Our task is to find, among 12 crystals of space group R-3m, a crystal with a formation energy of −0.34 eV/atom, within 0.08 eV/atom. Each candidate gets its own r2SCAN calculation in VASP. Here is the mean nearest-neighbour distance for each candidate, taken from earlier calculations.

```
candidate   mean nearest-neighbour distance (Å)
ZrWN2                                     2.213
Nb3Sb2                                    2.873
HfVSi2                                    2.525
W2GeC                                     2.279
Mg3Cd2O5                                  2.170
ZnSnTe2                                   2.970
Zr4WSi5                                   2.642
Sn2Te3Se                                  2.874
CoPdO2                                    1.922
RbKInCuCl6                                2.704
Y3Sc4N7                                   2.322
AuBiSe2                                   2.862
```

Here the mean nearest-neighbour distance helps us. For crystals of space group R-3m, earlier results show that a larger mean nearest-neighbour distance mostly means a higher formation energy, so we pick candidates accordingly.

1. First up is ZrWN2. It comes out at −0.92 eV/atom.
2. The result is below the target, so we go for a larger mean nearest-neighbour distance. With HfVSi2, at 2.525 Å, we get −0.33 eV/atom.

This crystal fits −0.34 eV/atom, and the search ends here after two runs.